Finding the strain along [0001] under uniaxial stress at which GaAlN2 (R-3m) reaches a target minimum direct gap

This search varies the strain along [0001] under uniaxial stress for GaAlN2 (R-3m) until its minimum direct gap comes within 0.01 eV of 2.76 eV. Each run uses PBEsol in VASP. Runs are possible only at -0.8, 0, +0.8 and +1.6 %.

At +1.6 %, the first result is 2.68 eV.

The opening run takes an extreme setting. Its value comes out too low, so only the settings on one side stay in play. Next is 0 %, which gives 2.79 eV.

By a straight line through the two latest runs, the target falls at about +0.44 %. The closest setting, +0.8 %, yields 2.76 eV.

The result is close enough to the target of 2.76 eV. The search stops here.